At which biaxial strain in the (010) plane does the mean nearest-neighbour distance of Ti2W3 (Fmmm) reach 2.69 Å, within 0.01 Å? Calculations with PET-MAD-S 1.6 in UPET answer this. Runs are available only at -2.25, -1.5, -0.75 and 0 %.

The run at 0 % comes first and gives 2.73 Å.

So far the result is too high, and stretching a crystal usually moves its atoms apart. The search therefore moves to -1.5 %, with 2.69 Å.

That matches 2.69 Å within tolerance, so the search stops here, after two runs.